Tuning the volume per atom of SiGe (wurtzite) by biaxial strain in the (0001) plane

For SiGe (wurtzite), we search for the biaxial strain in the (0001) plane that gives a volume per atom of 22.867 Å³ within 0.070 Å³. The runs use r2SCAN in GPAW. Calculations are available only at 0, +1.2, +2.4 and +3.6 %.

A first run at 0 % yields 21.448 Å³.

So far the value is too low. The next setting is +2.4 %, chosen because stretching a crystal usually gives it more volume. It gives 22.361 Å³.

The last two runs suggest, by a straight line, about +3.7 %. The closest setting we can use is +3.6 %. It yields 22.832 Å³.

The target is reached within the tolerance. In total, three runs were made.